The aim is to find the share of Zn replaced by Mg at which ZnO (wurtzite) has a volume per atom of 12.32 Å³, to within 0.01 Å³. Runs are made with PBE in Quantum ESPRESSO 7.5. Only the following settings can be run: 0, 25, 50, 75 and 100 %.

Run 1 is at 50 %. It gives 12.28 Å³.

The result lies below the target. To find the direction, a second point is calculated at 25 %. It gives 12.32 Å³.

Since this lies within the tolerance, the setting is accepted and the search ends.